Which of 13 crystals that contain copper has a volume per atom of 13.23 Å³, within 0.30 Å³? To answer this, PBE+D3(BJ) calculations are run in VASP on one candidate after another. For all candidates the mean atomic mass is available in advance, as shown below.

| candidate | structure | mean atomic mass (u) |
|---|---|---|
| Cu3AsP | Pmm2 | 59.3 |
| Cu2WSe2S2 | Fmm2 | 76.1 |
| CuSe | P6_3/mmc | 71.3 |
| Al2CuSnO6 | P-3m1 | 33.2 |
| LuCuH2F2 | R3m | 46.4 |
| InCu | P3m1 | 89.2 |
| GaCuPCl | Pmm2 | 49.9 |
| CuCl2 | CdI2 type | 44.8 |
| NbCuSe2O7 | Cmcm | 38.8 |
| GaCuSb2S5 | P3m1 | 59.7 |
| GaCuO2 | P3m1 | 41.3 |
| CuSe | zinc blende | 71.3 |
| CuSe | P4/nmm | 71.3 |

Earlier results suggest a useful rule for crystals that contain copper: where the mean atomic mass is higher, the volume per atom is mostly larger as well. The search followed this rule in choosing candidates.

1. As a starting point, GaCuPCl is calculated, giving a volume per atom of 20.50 Å³.
2. As this is above the target, the next candidate is Al2CuSnO6, whose mean atomic mass of 33.2 u is lower. Its calculation yields 11.06 Å³.
3. A straight line through the last two results puts the target at a mean atomic mass of about 37.0 u. Of the remaining candidates, NbCuSe2O7 comes nearest, with 38.8 u, and it gives 13.46 Å³.

With this result the search is complete: this crystal is the one that was looked for, and it took three runs to find it.